Search over biaxial strain in the (001) plane for a target volume per atom in Mg5ZnO6 (C2/m)

At what biaxial strain in the (001) plane does the volume per atom of Mg5ZnO6 (C2/m) come to 9.40 Å³, within 0.03 Å³? To answer this, we ran calculations with PET-MAD-S 1.6 in UPET at a sequence of settings. The calculations could only be carried out at -1, 0, +1 and +2 %, so the answer has to be read from these settings.

Our starting point was +2 %, where the calculation gave 9.62 Å³. The value obtained so far was too high, and since stretching a crystal usually gives it more volume, the search moved to +1 %, which gave 9.48 Å³.

A linear estimate from the latest two points places the target at roughly +0.4 %, and the run at the nearest setting, 0 %, returned 9.34 Å³. With the neighbouring settings 0 % and +1 % bracketing the target of 9.40 Å³ but neither result within the tolerance, the search concluded without success. Of the two, 0 % came nearest, at 9.34 Å³. Linear interpolation between them gives an estimate of about +0.4 %.